In this exercise, the minimum direct gap of 9 crystals of four elements is calculated one at a time with r2SCAN in GPAW until one comes within 0.1 eV of 3.1 eV.

For each candidate, the formation energy was obtained in earlier calculations. The values are collected here.

```
candidate    structure  formation energy (eV/atom)
NaLaSn2O6       P4/mmm                       −2.33
Sc2AlBiO6           R3                       −2.97
Ge8Te3Se2S3       C2/m                       −0.08
SrTl2PbI6         C2/m                       −1.27
ZrSnSe2S2           Cm                       −1.03
Sr4MgZnN4         Cmmm                       −0.66
RbSn2P3O12         R-3                       −2.24
AlIn2SbP2         Imm2                       −0.35
ZnCd2HgSe4        P3m1                       −0.64
```

For crystals of four elements, the formation energy and the minimum direct gap mostly move in opposite directions in earlier results, with a higher formation energy going with a smaller minimum direct gap. The choice below follows this.

As a first candidate, ZrSnSe2S2 gives 0.3 eV. Since the result is too low, we pick a crystal with a lower formation energy, namely Sc2AlBiO6 (−2.97 eV/atom), and get 3.2 eV. Here the search ends, since this is the crystal we wanted.